The question is at which strain along [111] under uniaxial stress the band gap of BAs (zinc blende) reaches 1.299 eV, within 0.010 eV. Calculations with SCAN in VASP answer it. Runs are available only at the following settings: 0, +1.5, +3 and +4.5 %.

Starting at 0 % gives a value of 1.413 eV. The first setting tried was the outermost one available. The value it produced was too high. Only one direction is left open. The next run uses +3 % and returns 1.333 eV. A straight line through the last two runs reaches the target at about +4.3 %. The nearest available setting is +4.5 %. It gives 1.273 eV. The results for +3 % and +4.5 % straddle 1.299 eV. The two settings are neighbours, so no setting lies between them. Neither result is close enough. The closest setting is +4.5 %, with a value of 1.273 eV. The target would be reached at about +3.9 % on a straight line.